We want the pressure at which Be4I5Br3 (P1) has a lattice parameter b of 6.61 Å. A tolerance of 0.01 Å is allowed. The runs use PBE+D3(BJ) in VASP. Runs are possible only at 0, 0.5, 1 and 1.5 GPa.

We start at 0 GPa. The result is 6.88 Å. The current result is too high. We know that pressure usually shortens the lattice parameters. So we move to 0.5 GPa. The result there is 6.77 Å. Draw a straight line through the last two points. It hits the target near 1.23 GPa. The next run is at 1 GPa and gives 6.68 Å. From the last two runs, a linear estimate gives about 1.39 GPa. The closest setting we can use is 1.5 GPa. This gives 6.61 Å. The tolerance is met, and no further run is needed.